The question is which of 12 crystals that contain germanium reaches a maximum zone-centre phonon frequency without LO shift of 847 cm⁻¹, to within 50 cm⁻¹. Each candidate is calculated in turn using WC in SIESTA.

The candidates and their known mean atomic masses are listed in the table.

\begin{tabular}{lrr}
\hline
candidate & structure & mean atomic mass (u) \\
\hline
GePb2C & R3m & 125 \\
Ge4TeSe2S & Pmm2 & 76 \\
Ge2SnS3 & Immm & 60 \\
ZrGeO4 & P-4m2 & 38 \\
Cd2GePbAs4 & I-4 & 101 \\
Ge2TeS & Pm & 76 \\
Ta4GeC3 & P-43m & 104 \\
NaGe2 & CdI2 type & 56 \\
HgGeH6 & Fm-3m & 35 \\
SiGe & Pmma & 50 \\
HfGeO4 & I-4m2 & 53 \\
MgGeH6 & R-3 & 13 \\
\hline
\end{tabular}

Among crystals that contain germanium, a higher mean atomic mass has mostly come with a lower maximum zone-centre phonon frequency without LO shift in earlier results. The search used this to decide which candidate to try. For the first candidate, Ge2SnS3, the result is 225 cm⁻¹. The value lies below the target. The next candidate, MgGeH6, has a lower mean atomic mass of 13 u and gives 1774 cm⁻¹. A straight line through the last two results puts the target at a mean atomic mass of about 41 u. Of the remaining candidates, ZrGeO4 comes nearest (38 u), and it gives 704 cm⁻¹. A straight line through the last two results suggests a mean atomic mass near 35 u. Of those remaining, HgGeH6 (35 u) is closest, and it gives 1476 cm⁻¹. The target was 847 cm⁻¹. Judging by the results and the guiding rule, this requires a mean atomic mass from 35 u to 38 u. No candidate left to try has a value in this window, so the search stops. The nearest value found was 704 cm⁻¹, for ZrGeO4.